We want to find, among 8 crystals of three elements, a crystal whose Fermi velocity is 5.015 ×10⁵ m/s, allowing 0.100 ×10⁵ m/s. The Fermi velocity is calculated for one candidate after another with AM05 in ABINIT. The geometry of each crystal comes from an earlier relaxation with PBEsol.

For every candidate we already have the mean atomic mass, and the table gives it.

```
candidate        mean atomic mass (u)
Li2AlPd (F-43m)                    37
InAuO (P4/mmm)                    109
VWN2 (P-3m1)                       66
Li2PdSb (F-43m)                    61
Li2InPd (F-43m)                    59
AlCu2Mo (F-43m)                    63
AlCu2Ru (F-43m)                    64
Li2GaPd (F-43m)                    48
```

In earlier results for crystals of three elements, the mean atomic mass and the Fermi velocity mostly move in opposite directions: a higher mean atomic mass tends to come with a lower Fermi velocity. This informs which candidate we take.

The first candidate is Li2AlPd, and its Fermi velocity comes out as 8.470 ×10⁵ m/s.

Since the value is too high, we pick a candidate with a higher mean atomic mass. That is VWN2, at 66 u, which yields 5.037 ×10⁵ m/s.

This crystal satisfies the requirement, and we can stop after two runs.